At which pressure does the volume per atom of Si2N2O (Cmc2_1) come to 10.94 Å³, within 0.10 Å³? Calculations with PBEsol, carried out in VASP, are used to answer this. Runs are possible at 0, 5, 10 and 20 GPa, and at no intermediate or other setting.

The search begins at 20 GPa, where the result is 9.93 Å³. With the value too low, the choice of the next setting follows from physics: pressure lowers the volume per atom. The run at 5 GPa gives 11.48 Å³. A straight line through the last two runs reaches the target at about 10.2 GPa. The nearest available setting is 10 GPa, which gives 10.91 Å³. The target is thus met within the tolerance, and the search concludes after three runs.